Goal of this workflow: among 13 crystals of four elements, find one whose effective hole mass is within 0.050 mₑ of 0.244 mₑ. The candidates are calculated one at a time in VASP at the PBEsol level.

For reference, the candidates and their band gaps from earlier calculations are:

```
candidate    structure  band gap (eV)
ScIn3Cd2O8        R-3m          1.397
MgAl2Se2S2      I4_1md          1.726
Rb2KNb3O9         P3m1          2.293
CsGeI2Br            Cm          0.659
Ba2SrSc2S6        I4mm          0.964
Sc4Al3InN8        P2/m          0.719
Mg3CdSe2S2          Cm          2.146
Hf4CoIr3Sb4      P-43m          1.207
Zn2Be2Te3S          Cm          1.273
Al3CuAs2Te2      P-4m2          0.752
YSc2InN4          P2/m          0.693
Al2Ga2SbAs3       Fmm2          0.566
ScCuSeS           Pmm2          1.110
```

Earlier results for crystals of four elements show that those with a larger band gap mostly have a larger effective hole mass. This guides which candidate to try next. The first candidate is CsGeI2Br, and its effective hole mass comes out at 0.106 mₑ. Below target. Going to a larger band gap, we calculate Al3CuAs2Te2 (0.752 eV) and get 0.264 mₑ. Since the value is within the tolerance, this is the crystal the search was meant to find.